Which of 12 crystals that contain sulfur has a longitudinal speed of sound of 3.456 km/s, within 0.100 km/s? The longitudinal speed of sound is calculated with r2SCAN in the unnamed code, one candidate at a time.

The mean atomic mass of each candidate is already known and is listed below.

| candidate | mean atomic mass (u) |
|---|---|
| Mg2SnS3 (Immm) | 43.92 |
| AuPS4 (I-4) | 59.36 |
| CdHg2S3 (P3m1) | 101.63 |
| SnPb2S3 (P-3m1) | 104.88 |
| FeRuS4 (P2/m) | 47.53 |
| ZrHfS4 (I-4m2) | 66.33 |
| Zn2Cd2SeS3 (P3m1) | 66.34 |
| Pb2SeS (P4/mmm) | 131.36 |
| ZnAg2SnS4 (I-42m) | 66.01 |
| Hg2TeS (P-4m2) | 140.21 |
| Hg2SeS (Cm) | 128.05 |
| ZnS (wurtzite) | 48.72 |

In earlier results for crystals that contain sulfur, the mean atomic mass and the longitudinal speed of sound mostly change in opposite directions: a higher mean atomic mass is accompanied by a lower longitudinal speed of sound. The choice of candidates follows this trend.

The first crystal calculated is ZnAg2SnS4, with a longitudinal speed of sound of 4.237 km/s.

As the value lies above the target, CdHg2S3 is selected, having a higher mean atomic mass of 101.63 u. It gives 3.494 km/s.

This crystal is accordingly taken as the one that was looked for, and no further crystals are examined.